Among 13 crystals of space group I-4m2 that contain sulfur, we want the one that reaches a lattice parameter a of 4.2223 Å, within 0.0200 Å. We compute the lattice parameter a with PBE+D3(BJ) in CP2K 2026.2, one crystal after another.

We start with what we have, the mean atomic mass of every candidate:

```
candidate	mean atomic mass (u)
Cd5TeSe2S2	91
In2CuAsS2	72
Cd3SeS2	80
In2CuPS2	65
Zn3SeS2	57
Mg3SeS2	36
Zn5TeSe2S2	68
In2CuSbS2	80
LaAlS3	52
Zn2CdS3	57
Mg5TeSe2S2	47
Hg5TeSe2S2	135
Hg3SeS2	124
```

For crystals of space group I-4m2 that contain sulfur, earlier results tell us something useful: when the mean atomic mass is higher, the lattice parameter a is mostly larger too. So we let the mean atomic mass steer the search. We start with Zn2CdS3, and its lattice parameter a comes out at 3.9027 Å. Too low. We move to a higher mean atomic mass and take Cd5TeSe2S2, whose mean atomic mass is 91 u. It gives 4.3488 Å. That lands too high. We choose Zn5TeSe2S2, which has a lower mean atomic mass of 68 u, and get 4.0114 Å. That lands too low. We choose Cd3SeS2, which has a higher mean atomic mass of 80 u, and get 4.2172 Å. We hit the target with Cd3SeS2, at 4.2172 Å, after four runs.